Strain along [001] under uniaxial stress required for a given volume per atom in HfPtGe (half-Heusler)

The strain along [001] under uniaxial stress at which HfPtGe (half-Heusler) attains a volume per atom of 19.057 Å³, within 0.008 Å³, is sought through calculations with PBEsol in GPAW. Results are available solely for 0, +0.8, +1.6 and +2.4 %.

The search starts at +2.4 %, with 19.121 Å³. The value so far is too high. Since stretching a crystal usually gives it more volume, the next run uses +1.6 %, which gives 19.082 Å³.

A linear estimate places the target at about +1.09 %. The run at the nearest setting, +0.8 %, yields 19.043 Å³. The target of 19.057 Å³ falls between the results of the neighbouring settings +0.8 % and +1.6 %, and the search ends without a setting that meets it. Linear interpolation suggests about +1.09 %. Of the two, +0.8 % is closer, with 19.043 Å³.